### Finding the biaxial strain in the (11-20) plane at which MgO (P6_3/mmc) reaches a given mean nearest-neighbour distance

In this exercise we look for the biaxial strain in the (11-20) plane at which MgO (P6_3/mmc) has a mean nearest-neighbour distance of 2.033 Å, within 0.001 Å. The calculations are done with rigid-ion Morse in LAMMPS 22 Jul 2025. We are restricted to the settings -2.4, -1.6, -0.8 and 0 %, and no other runs can be performed.

At 0 %, the starting point, the result is 2.024 Å.

The first run sat at the very edge of the available settings, and its value came out too low. That leaves only one direction in which to move, so the next run uses -1.6 %. The result is 2.031 Å.

A straight line through the last two runs reaches the target at about -2.06 %. The nearest available setting is -2.4 %, and it gives 2.036 Å.

The settings -2.4 % and -1.6 % are neighbours among those available, and the target of 2.033 Å lies between their results, yet neither result falls within the tolerance. The closer of the two is -1.6 %, with 2.031 Å. A straight line drawn between the two results would reach the target at about -1.92 %.

To close the exercise, the table below summarizes each run in the sequence in which it was made.

\begin{tabular}{lr}
\hline
strain (\%) & mean nearest-neighbour distance (Å) \\
\hline
0 & 2.024 \\
-1.6 & 2.031 \\
-2.4 & 2.036 \\
\hline
\end{tabular}